Consider Si5Ge3 (Pmm2). Calculations with r2SCAN in VASP are used to find the biaxial strain in the (001) plane at which its mean nearest-neighbour distance equals 2.413 Å, to within 0.002 Å. The setting cannot be varied freely here, because results can be obtained at 0, +1, +2 and +3 % and at no other values.

The first run, at 0 %, gives 2.382 Å. At this stage the value is too low. It is known that stretching a crystal usually moves its atoms apart, and so the setting +2 % should bring the value closer to the target. The run gives 2.403 Å. Drawing a straight line through the last two results, we expect the target near +3.0 %. We therefore run at +3 %, the closest setting available, and obtain 2.413 Å. This falls within the tolerance, and with it the search ends after three runs in all.

All of the runs described above appear in the following table, kept in their original order.

```
strain (%)  mean nearest-neighbour distance (Å)
0                                         2.382
2                                         2.403
3                                         2.413
```